**Which of the crystals that contain mercury has the formation energy we want**

Among 12 crystals that contain mercury, I searched for one with a formation energy of −0.633 eV/atom, within 0.030 eV/atom. The calculations used LDA in GPAW, one candidate per run.

This table lists the known mean atomic mass of every candidate.

<table>
<tr><th>candidate</th><th>mean atomic mass (u)</th></tr>
<tr><td>Hg4TeS3 (P-43m)</td><td>128</td></tr>
<tr><td>ZnHg2SeS2 (I-4m2)</td><td>102</td></tr>
<tr><td>Hg4PbSe5 (Imm2)</td><td>140</td></tr>
<tr><td>CsHgSbS3 (Cmc2_1)</td><td>92</td></tr>
<tr><td>Zn5HgTe6 (P3m1)</td><td>108</td></tr>
<tr><td>TiHg2Se4 (I-4)</td><td>109</td></tr>
<tr><td>Zn3HgSeS3 (P3m1)</td><td>71</td></tr>
<tr><td>MgHgS2 (P-4m2)</td><td>72</td></tr>
<tr><td>Mg2HgSeS2 (P3m1)</td><td>65</td></tr>
<tr><td>ZnHgSe2 (P6_3mc)</td><td>106</td></tr>
<tr><td>AgAuHgSiSe4 (I-4)</td><td>106</td></tr>
<tr><td>Zn2HgTe2Se (I-4m2)</td><td>111</td></tr>
</table>

For crystals that contain mercury, earlier results link the two properties. Those with a higher mean atomic mass mostly have a higher formation energy. I picked candidates on that basis. I started with Zn3HgSeS3, which gives −0.668 eV/atom. The value is too low. Next came MgHgS2, with a higher mean atomic mass of 72 u. That gives −0.898 eV/atom. The rule of thumb doesn't hold for MgHgS2. Its result moved away from the target, so mean atomic mass is not the whole story. Being too low, this result points to a crystal with a higher mean atomic mass. The choice falls on CsHgSbS3 (92 u), which yields −0.634 eV/atom. That settles it, after three runs in total.